# Search among crystals that contain tin for a given density of states near the Fermi level

Among 11 crystals that contain tin, we look for one with a density of states near the Fermi level of 0.38 states/eV per atom, to within 0.01 states/eV per atom. Candidates are calculated one after another with TPSS in VASP.

The table gives the mean nearest-neighbour distance of the candidates, taken from earlier calculations.

```
candidate,mean nearest-neighbour distance (Å)
Hg2Sn (antifluorite),3.03
Si3GeSnC3 (P3m1),1.99
SiGeSn2 (R3m),2.61
Ge3Sn (P-4m2),2.56
In4Au3Sn2 (P3m1),2.87
RuSnAs2 (R3m),2.46
LiAuSn2 (P-3m1),2.76
Si2Sn (P-3m1),2.46
MgAgSn (half-Heusler),2.81
In2AuSn2 (I4mm),3.13
CaSn2Sb2 (P-3m1),3.10
```

In earlier results for crystals that contain tin, the mean nearest-neighbour distance and the density of states near the Fermi level mostly rise together: a larger mean nearest-neighbour distance, a higher density of states near the Fermi level. This trend guides the search among the candidates.

1. We start with MgAgSn. The result is 0.35 states/eV per atom.
2. The value is below the target. The next candidate, In4Au3Sn2, has a larger mean nearest-neighbour distance of 2.87 Å and yields 0.36 states/eV per atom.
3. Too low, so a larger mean nearest-neighbour distance is chosen: Hg2Sn, at 3.03 Å. Result: 0.38 states/eV per atom.

The result is within the tolerance, so this is the crystal that was looked for.